Target for Cs3KAg2Sb2 (Pm): a density of 4.60 g/cm³, within 0.01 g/cm³. I change the biaxial strain in the (001) plane and calculate each setting with PET-MAD-S 1.6 in UPET 0.3.1. I can only run the calculations at -3, -1.5, 0 and +1.5 %.

Run 1 at 0 %: 4.65 g/cm³. Result is too high. From physics, stretching a crystal usually lowers its density. Next I ran +1.5 %, and it gave 4.60 g/cm³. Close enough to 4.60 g/cm³. Search done.